The task is to find the strain along [1-100] under uniaxial stress that brings the Fermi velocity of SrGa2 (P6/mmm) to 6.24 ×10⁵ m/s. A deviation of up to 0.01 ×10⁵ m/s is accepted. We use r2SCAN in GPAW. We can compute results at -4.5, -3, -1.5 and 0 %, and at no other setting.

First, a run at 0 %. It gives 6.06 ×10⁵ m/s.

The search started from an extreme setting. That run gave a value that was too low. All remaining settings therefore lie on one side. The next choice was −1.5 %, which gave 6.15 ×10⁵ m/s.

A linear estimate from the last two runs points to about −3.0 %. We run the closest setting, −3 %, and get 6.21 ×10⁵ m/s.

The value moved the right way but has not reached the target. We continue to −4.5 %. It yields 6.24 ×10⁵ m/s.

The result lies within the tolerance. No further runs are needed.